# Selecting from films with (001) faces by ionisation energy

This entry identifies which of 16 films with (001) faces has an ionisation energy of 6.3 eV, within 0.2 eV. It calculates the ionisation energy for one candidate at a time with HSE06 in the unnamed code.

The following table gives the band gap of each candidate from earlier calculations.

```
candidate       crystal structure    film  band gap (eV)
SrCoGe2O6(001)               C2/c  10.5 Å           3.72
Ba2CuP2O8(001)               C2/m   6.6 Å           3.65
Ag2SO3(001)                P2_1/c   9.4 Å           3.79
LaBiO4(001)                  C2/c  10.3 Å           2.28
Ba2SrS3(001)                 Immm  13.2 Å           3.01
Bi2SO2(001)                  Pnnm   7.6 Å           2.48
NbGaO4(001)                  P2/c   4.9 Å           4.31
BaTiS4(001)                  C2/c   8.3 Å           2.35
Sr3SiO(001)                  Pnma   7.0 Å           0.50
Nb2Cu3O8(001)                 P-1  17.3 Å           2.97
LaAs2(001)                 P2_1/c  15.2 Å           0.59
BaMoO4(001)                I4_1/a   6.3 Å           5.66
GeN2(001)                    Pa-3  11.7 Å           2.43
ZnGeO3(001)                  Pnma   5.0 Å           3.26
Ag2SeO4(001)                 Fddd   6.3 Å           3.12
Ca2PN3(001)                  Cmce  11.2 Å           3.45
```

Among films with (001) faces, a larger band gap mostly goes with a higher ionisation energy, according to earlier results. The search uses this to choose candidates.

Ba2SrS3(001) comes first and gives 4.3 eV.

That is too low, so the next candidate has a larger band gap: NbGaO4(001), with a band gap of 4.31 eV. It gives 8.1 eV.

A linear estimate from the last two results places the target near a band gap of 3.69 eV. The closest candidate left is SrCoGe2O6(001), at 3.72 eV, which yields 6.2 eV.

The crystal therefore fits the target, which ends the search.